This search looked for the biaxial strain in the (0001) plane at which MoTeSe (P3m1) had a mean nearest-neighbour distance of 2.6156 Å, within 0.0010 Å. All runs used PBE+D3(BJ) in VASP. Runs could be carried out only at -1.5, -0.75, 0, +0.75 and +1.5 %.

We started at −0.75 %, which gave 2.6062 Å. The next setting followed from physics: stretching a crystal usually moves its atoms apart. As the value was too low, we ran 0 %, which gave 2.6109 Å. From the last two runs, a linear estimate placed the target near +0.75 %. We used the closest available setting, +0.75 %, and obtained 2.6158 Å. This was within the tolerance, and the search ended there.

The following table records every run, in the sequence in which it was done.

| strain (%) | mean nearest-neighbour distance (Å) |
|---|---|
| −0.75 | 2.6062 |
| 0 | 2.6109 |
| 0.75 | 2.6158 |